Which of 9 crystals of space group R-3m that contain boron has a transverse speed of sound of 5.40 km/s, within 0.08 km/s? To answer this, we run PET-OMAD-S calculations in UPET 0.3.1, one candidate at a time. The table below lists the known mean atomic mass of each candidate.

| candidate | mean atomic mass (u) |
|---|---|
| HfV2B6 | 38.4 |
| Ge2B13 | 19.1 |
| Zr2HfB6 | 47.3 |
| ScTi2B6 | 22.8 |
| TiB12C2 | 13.4 |
| YMg2B6 | 22.5 |
| Nb2VB6 | 33.5 |
| Lu2YB6 | 56.0 |
| NbV2B6 | 28.8 |

Earlier results for crystals of space group R-3m that contain boron show that those with a higher mean atomic mass mostly have a lower transverse speed of sound. I use this to guide the choice. Our first calculation treats NbV2B6 and gives a transverse speed of sound of 5.88 km/s. With the result above the target, we turn to a higher mean atomic mass. The candidate Nb2VB6 has a mean atomic mass of 33.5 u and gives 5.55 km/s. A straight line through the last two results places the target at a mean atomic mass of about 35.6 u. Of the remaining candidates, HfV2B6 comes closest (38.4 u), and it gives 5.42 km/s. This matches 5.40 km/s within the tolerance, so the search ends here after three runs.